**Finding the biaxial strain in the (0001) plane that gives Au5Sn (R32) a target density**

For Au5Sn (R32), we search for the biaxial strain in the (0001) plane that gives a density of 16.410 g/cm³ within 0.030 g/cm³, using HSE06 in the unnamed plane-wave code. Runs exist only at the following settings: -3, -1.5, 0, +1.5 and +3 %.

The search begins at 0 %, which gives 16.594 g/cm³. The current value is too high, and stretching a crystal usually lowers its density. The search therefore continues with +1.5 %, where it finds 16.428 g/cm³. This meets the target. The answer is +1.5 %, which gives 16.428 g/cm³.